For ZrHfO4 (Pmmn), which biaxial strain in the (001) plane brings the density to 8.70 g/cm³, give or take 0.02 g/cm³? We find out by running PBEsol in VASP 6.6.1. Only the settings -3, -2, -1 and 0 % can actually be computed here.

The first run, at -3 %, gives 8.83 g/cm³. So far the result is too high. We know that stretching a crystal usually lowers its density. That points us to -2 %, and this run gives 8.70 g/cm³. This is within the tolerance, and no further runs are needed.